Setting the band gap of ZnSe (wurtzite) by strain along [0001] under uniaxial stress

At what strain along [0001] under uniaxial stress does the band gap of ZnSe (wurtzite) reach 2.399 eV, within 0.005 eV? We answer this with HSE06@PBE calculations in GPAW 26.7.0. Relaxation of the structures had been done with PBEsol ahead of these runs. We can carry out calculations at -0.5, 0, +0.5 and +1 %, and at no other settings.

The run at 0 % comes out at 2.431 eV.

That is too high, and one run does not show which way to go, so we tried +0.5 % next, which gives 2.398 eV.

This is close enough to 2.399 eV, and the search ends after two runs.

An interpolation puts exactly 2.399 eV at about +0.485 %.